From a set of 12 crystals that contain oxygen, a crystal with a band gap of 2.60 eV, within 0.10 eV, is to be found by successive PBEsol calculations with VASP.

The following table lists the candidates together with their formation energy, taken from earlier calculations.

| candidate | structure | formation energy (eV/atom) |
|---|---|---|
| LaSc2BiO6 | Pmm2 | −2.975 |
| Ca2ScTaO6 | Fm-3m | −3.180 |
| ZrRuPb2O6 | I4/m | −1.819 |
| CrW2O9 | Cmmm | −1.877 |
| GdAlO3 | C2/m | −3.307 |
| NaLiIr2O6 | R3 | −1.117 |
| ZrGe2SnO8 | P-1 | −2.099 |
| NaTaO3 | cubic perovskite | −2.710 |
| TlCu7O4 | P2/m | −0.421 |
| NaAl3Ag2O6 | C2/m | −2.133 |
| Li8TiO6 | R-3 | −2.225 |
| Sc3AlCd2O8 | R-3m | −2.805 |

Among crystals that contain oxygen, a smaller band gap has mostly been found together with a higher formation energy in earlier work. The selection is guided accordingly.

A value of 0.00 eV is obtained for NaLiIr2O6, the first candidate. As the result is too low, NaTaO3 is calculated next, its formation energy of −2.710 eV/atom being lower. It yields 2.23 eV. The target is estimated at a formation energy of about −2.974 eV/atom by a straight line through the last two points, and LaSc2BiO6, with −2.975 eV/atom, is the closest remaining choice. It gives 3.03 eV. Taking a straight line through the preceding two results, a formation energy near −2.833 eV/atom is predicted. Among the remaining crystals, Sc3AlCd2O8 (−2.805 eV/atom) is nearest and yields 2.50 eV. Sc3AlCd2O8 gives 2.50 eV and thus meets the target, so no further candidates are calculated after four runs.